At which thickness of a film with (11-20) faces does the mean nearest-neighbour distance of Re3N (P-6m2) come to 2.1915 Å, within 0.0030 Å? This is answered by PBEsol calculations carried out in the unnamed plane-wave code. Only 4.2, 5.6, 7 and 8.4 Å are supported as settings for new runs.

At 4.2 Å, a value of 2.1268 Å is obtained. A result below the target was obtained at the very first setting, which lay at one end of the range. Only one direction was therefore left open, and 5.6 Å was run next, giving 2.1415 Å. Since the target has not yet been reached in this direction, 8.4 Å is taken next, with the result 2.1919 Å. This is within the tolerance, and the search ends.